Which pressure gives Ta2WMoN4 (P3m1) a mean nearest-neighbour distance of 2.1662 Å, to within 0.0007 Å? This is determined by calculations with PBEsol in VASP. The choice of setting is restricted to 0, 2, 4 and 8 GPa.

Starting at 0 GPa gives 2.1699 Å.

Because pressure usually brings the atoms closer together, a value that is too high calls for a move toward 2 GPa. That run gives 2.1665 Å.

That meets the target of 2.1662 Å. Search complete.